# Tuning the strain normal to the plane of Sc2Ni3Ru3C2 (P-4m2) by biaxial strain in the (001) plane

This section records a search for the biaxial strain in the (001) plane at which the strain normal to the plane of Sc2Ni3Ru3C2 (P-4m2) equals 1.779 % to within 0.200 %. All runs used r2SCAN in the unnamed code. Only the settings -2, -1, +1 and +2 % are open to calculation here.

My first run was at -1 %, and the result is 0.892 %.

So far the value is too low. Since a crystal that is stretched in a plane usually gets thinner across it, I moved to -2 %, which gives 1.893 %.

This is within the tolerance, so I ended the search here.

Between the runs, an interpolation puts exactly 1.779 % at about -1.89 %.